Which of 9 crystals of space group C2 had a mean nearest-neighbour distance of 1.426 Å, within 0.020 Å? To find out, we calculated the mean nearest-neighbour distance of one candidate at a time, using SevenNet-l3i5+D3(BJ) in SevenNet. Before starting, we collected the known mean atomic mass of each candidate in a table.

```
candidate     mean atomic mass (u)
YScF6                           31
Li2TaNbO6                       38
SnC3O8                          24
TiGe2O6                         32
Ge2CO6                          28
Li2Ga2Se3S                      53
Ti2GeO6                         29
SiGeO4                          27
YSc2AlSi4O14                    25
```

From earlier results we knew that, for crystals of space group C2, the mean nearest-neighbour distance mostly rose with the mean atomic mass. So when we needed a larger mean nearest-neighbour distance, we looked at candidates with a higher mean atomic mass.

The first candidate was TiGe2O6, and its mean nearest-neighbour distance came out as 1.762 Å. We were above the target. Following the rule of thumb, we tried SnC3O8, whose mean atomic mass of 24 u is lower. The result was 1.433 Å. This crystal met the target of 1.426 Å within the tolerance, so we stopped.